Runs with HSE12s in VASP 6.6.1 determine the biaxial strain in the (001) plane at which ZnSnAs2 (I-42d) has a density of 5.53 g/cm³, within 0.01 g/cm³. Only the settings -1, -0.5, 0, +0.5 and +1 % are available for this search.

Starting at 0 %, the calculation gives 5.47 g/cm³. The value so far is too low. Since stretching a crystal usually lowers its density, the search moves to -0.5 %, which gives 5.50 g/cm³. A linear estimate from the last two runs puts the target near -1.00 %. The run at -1 %, the closest setting available, gives 5.53 g/cm³. With this result inside the tolerance, the search concludes after three runs.